Finding the biaxial strain in the (001) plane that gives TeO2 (P4_12_12) a chosen density

The aim here is to find the biaxial strain in the (001) plane at which the density of TeO2 (P4_12_12) reaches 5.621 g/cm³, to within 0.010 g/cm³. This was done with calculations using LAK in VASP. Because the available runs cover just 0, +1, +2 and +3 %, the question can only be answered to the resolution of these settings.

Starting at 0 % gives a value of 5.706 g/cm³.

It is known that stretching a crystal usually lowers its density. As the result up to this point was too high, this pointed towards +2 %, which gave 5.527 g/cm³.

The last two runs, joined by a straight line, point to about +0.9 %. At +1 %, the closest setting to that, the value is 5.614 g/cm³.

The run at +1 % gives 5.614 g/cm³, close enough to 5.621 g/cm³, and the search stopped here after three runs.